The question is at which biaxial strain in the (001) plane the mean nearest-neighbour distance of Al3GaAsP3 (Cm) reaches 2.364 Å, within 0.001 Å. I answered it with PBEsol calculations in VASP. We can only run the calculations at -1, 0, +1 and +2 %.

Starting at 0 % gives 2.374 Å. The value so far is too high. Since stretching a crystal usually moves its atoms apart, the next run was -1 %, which gave 2.364 Å. At -1 % the result, 2.364 Å, meets the target of 2.364 Å. That took two runs.